This section looks for the biaxial strain in the (11-20) plane that brings the density of WSiC2 (P6_3mc) to 8.44 g/cm³ within 0.01 g/cm³. Each run is a PET-OMat-S calculation in UPET 0.3.1. You can pick from -3, -2, -1 and 0 %, and no other settings are possible for the runs.

The first run, at 0 %, gives 8.35 g/cm³. We know that stretching a crystal usually lowers its density. With the current value too low, that points towards −2 %, and the run there gives 8.54 g/cm³. A linear estimate from the last two runs points to about −0.9 %. We take −1 %, the closest available setting, and get 8.44 g/cm³. That is close enough to 8.44 g/cm³, and the search ends after three runs.

For reference, here are all of the runs in the order they were carried out.

```
strain (%)  density (g/cm³)
0                      8.35
−2                     8.54
−1                     8.44
```